Dependence of the effective electron mass of P3N5 (Imm2) on the share of P replaced by As

The question here is which share of P replaced by As gives P3N5 (Imm2) an effective electron mass of 0.47 mₑ, within 0.04 mₑ. It is answered by a series of GLLB-SC calculations in GPAW 26.7.0. The atomic positions and cell shapes were optimized in advance with another method, PBEsol. Calculations are available only at the settings 0, 33.3, 66.7 and 100 %.

At 66.7 %, the first calculation yields 0.33 mₑ.

The first result falls short of the target. To learn which way the value changes, a second run is made at 33.3 %, and it yields 0.45 mₑ.

This is close enough to the target of 0.47 mₑ, and the search stops.